The pressure at which TiB2 (P6/mmm) has the wanted lattice parameter a

Goal: find the pressure at which TiB2 (P6/mmm) has a lattice parameter a of 3.010 Å (±0.001 Å). All runs used PBEsol in VASP. Runs are only available at 0, 2.5, 5 and 7.5 GPa.

A first run at 0 GPa gives 3.019 Å. Pressure usually shortens the lattice parameters. With the current value too high, that points to 5 GPa, and the run there gives 3.003 Å. Drawing a straight line through the last two results gives about 2.8 GPa. At 2.5 GPa, the closest setting, the result is 3.011 Å. That is within the tolerance, so the search stops here.